At which share of Ga replaced by Al does the volume per atom of GaInCu2O4 (P-3m1) reach 12.37 Å³, within 0.03 Å³? Answered by PBE calculations in Quantum ESPRESSO. Settings other than 0, 33.3, 66.7 and 100 % cannot be run.

At 0 % the result is 12.76 Å³. With the first run at an end of the range and its value too high, only one direction is left. Running 66.7 % gives 12.36 Å³. This is within tolerance, and the search ends after two runs.